For WMoO6 (P4/mmm), the band gap depends on the biaxial strain in the (001) plane. We look for the setting that gives 0.45 eV, within 0.01 eV, using r2SCAN in the unnamed code. Not every setting can be computed. The runs are limited to 0, +0.5, +1 and +1.5 %.

Our first run is at 0 %. It yields 0.51 eV.

The first setting tried was the outermost one available. The value it produced was too high. Only one direction is left open. The next run uses +0.5 % and returns 0.48 eV.

Following the straight line through the last two runs leads to about +1.00 %. So the next run is at +1 %, which yields 0.45 eV.

This is within the tolerance of the target, so the search ends after three runs.